Search over pressure for the target lattice parameter c of ZrTiO4 (P-4m2)

This search looks for the pressure at which the lattice parameter c of ZrTiO4 (P-4m2) comes to 5.0188 Å, within 0.0060 Å, using PBEsol in Quantum ESPRESSO. The available runs cover 0, 2.5, 5 and 10 GPa and no other settings.

A first run at 0 GPa returns 5.1517 Å. The value so far is too high. Since pressure usually shortens the lattice parameters, the search moves to 2.5 GPa, which gives 5.1136 Å. A straight line through the two latest results meets the target near 8.7 GPa, so the next run uses 10 GPa and returns 5.0226 Å. The result matches the target of 5.0188 Å within the tolerance, and the search stops after three runs.

The runs described above appear below in the order in which they were carried out.

```
pressure (GPa)   c (Å)
0               5.1517
2.5             5.1136
10              5.0226
```